Searching films that contain cobalt for a target density of states near the Fermi level

This memo tracks a search through 12 films that contain cobalt for a density of states near the Fermi level of 0.706 states/eV per atom, within 0.020 states/eV per atom. Each candidate is run separately with PBE in VASP. We already have the mean nearest-neighbour distance of every candidate from earlier calculations. The table sums it up.

<table>
<tr><th>candidate</th><th>crystal structure</th><th>film</th><th>mean nearest-neighbour distance (Å)</th></tr>
<tr><td>ZnFeCo2(110)</td><td>P4/mmm</td><td>8.1 Å</td><td>2.4067</td></tr>
<tr><td>FeCoNi2(110)</td><td>Pmm2</td><td>8.1 Å</td><td>2.4401</td></tr>
<tr><td>FeCoNi(100)</td><td>I4mm</td><td>3.7 Å</td><td>2.3518</td></tr>
<tr><td>Co2NiSi6(11-20)</td><td>P-3m1</td><td>5.7 Å</td><td>2.3027</td></tr>
<tr><td>La2GaCo2Si(100)</td><td>–</td><td>8 Å, Ga at the surface</td><td>2.4786</td></tr>
<tr><td>HfCo(110)</td><td>CsCl type</td><td>4.5 Å</td><td>2.4948</td></tr>
<tr><td>CoPdSiGe(110)</td><td>P4mm</td><td>4.6 Å</td><td>2.3433</td></tr>
<tr><td>Sc2Co(101)</td><td>I4/mcm</td><td>10.5 Å</td><td>2.5711</td></tr>
<tr><td>Al3In2Co5Cu5(100)</td><td>–</td><td>7 Å, In at the surface</td><td>2.4966</td></tr>
<tr><td>Co2PdPt(110)</td><td>Pmmm</td><td>8.7 Å</td><td>2.5386</td></tr>
<tr><td>AlCo2Pt(110)</td><td>–</td><td>8 Å, Pt at the surface</td><td>2.4924</td></tr>
<tr><td>FeCoB(110)</td><td>Fmmm</td><td>7.2 Å</td><td>2.0337</td></tr>
</table>

Within films that contain cobalt, the density of states near the Fermi level is mostly higher when the mean nearest-neighbour distance is larger, based on earlier results. We lean on that here.

Our first run is on Sc2Co(101), which gives 1.230 states/eV per atom. Since the value is too high, we try Co2NiSi6(11-20), which has a smaller mean nearest-neighbour distance of 2.3027 Å. Result: 0.537 states/eV per atom. A straight line through the last two results puts the target at a mean nearest-neighbour distance of about 2.3682 Å. Of the crystals left, FeCoNi(100) comes nearest, at 2.3518 Å, and it gives 1.183 states/eV per atom. Linear estimate from the last two results: a mean nearest-neighbour distance of about 2.3155 Å. Among the candidates left, CoPdSiGe(110) is closest (2.3433 Å) and gives 0.857 states/eV per atom. Closing note on this search. The results so far, read together with the guiding rule, put the mean nearest-neighbour distance of the wanted crystal between 2.3027 Å and 2.3433 Å. Among the candidates not yet tried, none has a mean nearest-neighbour distance in that range. Nearest so far: 0.857 states/eV per atom, for CoPdSiGe(110).